Which of 13 crystals that contain scandium has a mean nearest-neighbour distance of 2.492 Å, within 0.030 Å? The mean nearest-neighbour distance is calculated for one candidate at a time with HSE06 in VASP. The mean atomic mass of each candidate is already known and is listed below.

| candidate | structure | mean atomic mass (u) |
|---|---|---|
| ScAlGa2O6 | R3 | 31 |
| ScAgS2 | I-42d | 54 |
| Sc3GaN4 | Cmmm | 33 |
| Sc3Al4GaN8 | Cm | 27 |
| Sc3InN4 | Cmmm | 38 |
| MgScNO | P4/mmm | 25 |
| ScGa3N4 | P-43m | 39 |
| Mg2ScCuS4 | I-42m | 36 |
| ScP | rock salt | 38 |
| ScCuS2 | R-3m | 43 |
| Sc2In2P3F3 | C2 | 47 |
| ScAg2SbS4 | P2/m | 64 |
| Sc2CdO4 | R3m | 38 |

For crystals that contain scandium, earlier results suggest that the mean atomic mass and the mean nearest-neighbour distance mostly rise together. Candidates with a higher mean atomic mass are therefore expected to have a larger mean nearest-neighbour distance.

The first candidate is ScAlGa2O6, with a mean nearest-neighbour distance of 1.922 Å. The value is too low, so the search turns to a higher mean atomic mass: ScAgS2, at 54 u, gives 2.483 Å. The result matches the target of 2.492 Å within the tolerance, and this crystal is the one sought. The search ends after two runs.